## Which of the crystals that contain oxygen meets the net spin moment per atom requirement

We calculate the net spin moment per atom of 10 crystals that contain oxygen one by one with RPBE in GPAW 26.7.0 until one lands within 0.02 μB of 0.26 μB. The structures are relaxed with PBEsol first and then used as they are.

The following table gives the density of states near the Fermi level of the candidates, taken from earlier calculations.

\begin{tabular}{lrr}
\hline
candidate & structure & DOS within 0.2 eV of the Fermi level (states/eV per atom) \\
\hline
BiFeO3 & R3m & 0.55 \\
NaNiO2 & R-3m & 0.54 \\
MnO2 & P4\_2/mnm & 0.16 \\
La2AlRuO6 & Fm-3m & 0.41 \\
RuSnPb2O6 & I4/m & 0.45 \\
NaLaTaFeO6 & F-43m & 0.39 \\
La2AlFeO6 & Fm-3m & 0.46 \\
Ti2MnFeO6 & R3 & 0.39 \\
NbMoO5 & Amm2 & 0.24 \\
Co3Sn2SeO & R3m & 0.41 \\
\hline
\end{tabular}

Earlier results for crystals that contain oxygen show that a higher density of states near the Fermi level mostly goes with a larger net spin moment per atom. This guides the choice of the next candidate.

The first candidate is La2AlFeO6, with a net spin moment per atom of 0.10 μB. That is too low, so the next candidate has a higher density of states near the Fermi level: NaNiO2, at 0.54 states/eV per atom. It gives 0.25 μB. This crystal fits the target of 0.26 μB, and the search stops here.